At which biaxial strain in the (0001) plane does the density of ZrHfMoN3 (P3m1) reach 10.22 g/cm³, to within 0.03 g/cm³? Calculations with LDA in Quantum ESPRESSO answer the question. The available runs cover -2.4, -1.2, 0, +1.2 and +2.4 % and nothing in between.

Starting from 0 %, the calculation gives 10.50 g/cm³. So far the result is too high, and stretching a crystal usually lowers its density. That points the search toward +2.4 %, where the value becomes 10.20 g/cm³. This lies close enough to the target to end the search.